## Which share of S replaced by Se gives the wanted band gap for In2S3 (Cc)

The band gap of In2S3 (Cc) should come to 1.70 eV, within 0.04 eV. The question is which share of S replaced by Se achieves this. Runs with AM05 in SIESTA 5.4.2 are used to find out. Before these calculations, the structures had been relaxed with PBEsol. Only 0, 33.3, 66.7, 83.3 and 100 % can be used. Other settings are not available for runs.

The first run is at 100 %. It gives 1.00 eV. The first run used the setting at one end of the range. Its value was too low. Only settings on one side remain. The next run uses 66.7 %. It gives 1.21 eV.

The target is still ahead in the same direction. The next setting is 33.3 %. It yields 1.54 eV. The change helped but was not enough. A run further on, at 0 %, gives 1.71 eV. The result meets the target of 1.70 eV within the tolerance. The search stops after four runs.